**Looking through crystals of four elements for a crystal with a given effective hole mass**

The task is to find, among 11 crystals of four elements, a crystal with an effective hole mass of 1.58 mₑ, within 0.05 mₑ. Each candidate is calculated in turn with rSCAN in VASP. Before these calculations, all structures had been relaxed with r2SCAN.

Here is the band gap of each candidate, as found in earlier calculations.

```
candidate    structure  band gap (eV)
Zn3TeSeS          Imm2            1.6
Al5GaAs2P4          Cm            1.9
Zr2SiGeO8          I-4            4.6
Ba3AsPS8          P3m1            1.7
AlIn2AsP2         P3m1            1.4
Al3Ga3AsP5        P3m1            1.6
SiGeSn2O8         Pmmm            2.0
BaZrAl2O6       P4/mmm            2.1
In2CdSeS3           P1            1.8
Al2GaAg3Se6         C2            0.9
YScGaN3           Imm2            1.3
```

In earlier results for crystals of four elements, band gap and effective hole mass mostly rise together: a larger band gap tends to mean a larger effective hole mass.

First up is Al5GaAs2P4. Its effective hole mass is 0.38 mₑ.

That is too low, so the next candidate should have a larger band gap: BaZrAl2O6, with 2.1 eV. It gives 1.88 mₑ.

With the result above the target, the next choice is SiGeSn2O8, which has a smaller band gap of 2.0 eV. Its result is 1.60 mₑ.

That lies close enough to 1.58 mₑ, so this is the crystal the search was meant to find.